**Selecting from crystals that contain selenium by heat capacity at 300 K**

Among 11 crystals that contain selenium, a crystal with a heat capacity at 300 K of 23.3 J/(K·mol of atoms), within 0.1 J/(K·mol of atoms), was sought. Candidates were calculated one after another with PBEsol in VASP.

The search made use of the mean atomic mass, known for every candidate, as listed in the following table.

```
candidate           mean atomic mass (u)
Li4SeS (P4/mmm)                    23.13
CaSeO4 (I4_1/a)                    30.51
SnPbSe2 (R-3m)                    120.96
MgSiSe3 (R-3)                      57.86
CoSe2 (Pa-3)                       72.29
CdPb2SeS2 (P-3m1)                 111.65
Zn2CdSe2S (I-4m2)                  72.20
ZnCu2SiSe4 (I-42m)                 67.06
Fe2Se3S (Pm)                       63.44
NaScSe2 (R-3m)                     56.47
LiGaSe2 (I-42d)                    58.65
```

Previous results for crystals that contain selenium indicated that the mean atomic mass and the heat capacity at 300 K mostly rose together, with a higher mean atomic mass usually meaning a higher heat capacity at 300 K. This informed the selection.

The calculation for Fe2Se3S, the first candidate, gave 22.3 J/(K·mol of atoms). The result was too low. A candidate with a higher mean atomic mass was therefore chosen, CoSe2 at 72.29 u, and it gave 24.1 J/(K·mol of atoms). From the last two results, a straight line suggested a mean atomic mass of about 68.36 u. Among those left, ZnCu2SiSe4 was nearest at 67.06 u, and its result was 23.3 J/(K·mol of atoms). This crystal therefore matched the target of 23.3 J/(K·mol of atoms), and the search was complete after three runs.